Target electron–phonon coupling constant of YIn3 (Cu3Au type): search over pressure

Which pressure gives YIn3 (Cu3Au type) an electron–phonon coupling constant of 0.40, within 0.01? This is determined with PBEsol in the unnamed code. The settings open to calculation are 0, 2, 4 and 6 GPa, and no others.

The search starts at 0 GPa, with a result of 0.47.

Run one, at the limit of the range, gave too high a value, which leaves the settings on one side. Of these, 4 GPa is next and yields 0.40.

That is close enough to the target, so the search stops here.